**Screening crystals with the rock-salt structure for a target shear modulus**

The aim is to identify, among 10 crystals with the rock-salt structure, a crystal whose shear modulus is 45 GPa within 4 GPa. Candidates are calculated sequentially with rVV10, using the unnamed code.

Values of mean nearest-neighbour distance for the candidates, as obtained in earlier calculations, are collected below.

| candidate | mean nearest-neighbour distance (Å) |
|---|---|
| NiO | 2.123 |
| MgO | 2.126 |
| PbTe | 3.298 |
| GeTe | 3.047 |
| SnO | 2.573 |
| ThS | 2.886 |
| ThN | 2.608 |
| ThC | 2.696 |
| GeSe | 2.869 |
| TiN | 2.136 |

Among crystals with the rock-salt structure, a larger mean nearest-neighbour distance has in earlier results mostly gone with a lower shear modulus, and the choice is made accordingly.

Starting with GeTe, the calculated shear modulus is 38 GPa. The result is too low. The next candidate therefore has a smaller mean nearest-neighbour distance: ThS, at 2.886 Å, which gives 33 GPa. Against the rule of thumb, ThS lies further from the target than the previous candidate. The mean nearest-neighbour distance is therefore not the only factor, and the search goes on. With the value too low, the next choice is GeSe, whose mean nearest-neighbour distance of 2.869 Å is smaller. The calculation gives 42 GPa. With this result the target of 45 GPa is met within the tolerance, and the search among the crystals ends here.